Calculations with PET-OMat-S in UPET serve to establish the pressure at which CaRuSeO2 (P4/mmm) attains a lattice parameter a of 3.919 Å, within 0.005 Å. The available runs are restricted to the settings 0, 5, 10 and 15 GPa.

At 10 GPa, the first run yields 3.848 Å. The last value was too low. Because pressure usually shortens the lattice parameters, the search continued at 0 GPa, where the value is 3.916 Å. This lies within the tolerance, and the search is complete after two runs.